### Density of states near the Fermi level of LaZn (CsCl type) as a function of pressure, and where it meets the target

Using LDA in FLEUR MaX-R8.1, I looked for the pressure that brings the density of states near the Fermi level of LaZn (CsCl type) to 0.937 states/eV per atom, to within 0.004 states/eV per atom. These values were computed on structures that had already been relaxed with PBEsol. I should say that runs are possible at 0, 2, 4 and 6 GPa and at nothing in between.

The first run, at 0 GPa, gave 1.020 states/eV per atom. Next comes 4 GPa, with a result of 0.961 states/eV per atom. The reason for this choice is that the first run, at an end of the available settings, gave a value that was too high, which leaves only one side open. The linear estimate from the two latest runs is about 5.6 GPa. At 6 GPa, the nearest setting available, the result was 0.938 states/eV per atom. This result is close enough to 0.937 states/eV per atom, so no further runs are needed. The search took three runs in total.